Finding the biaxial strain in the (0001) plane that gives GeBi2Sb2Te7 (P-3m1) a chosen density

The aim is a density of 7.169 g/cm³ for GeBi2Sb2Te7 (P-3m1), within 0.009 g/cm³, and the setting to vary is the biaxial strain in the (0001) plane. Each run is an LDA calculation in SIESTA. The runs I have available cover 0, +1, +2 and +3 % and nothing in between.

Starting at 0 %, I find 7.235 g/cm³. Since the value is too high and stretching a crystal usually lowers its density, I shift to +2 %. The result there is 7.106 g/cm³. A linear estimate based on the last two runs points to about +1.0 %. At +1 %, the nearest available setting, the result is 7.170 g/cm³. This is near enough to 7.169 g/cm³, and the search is finished.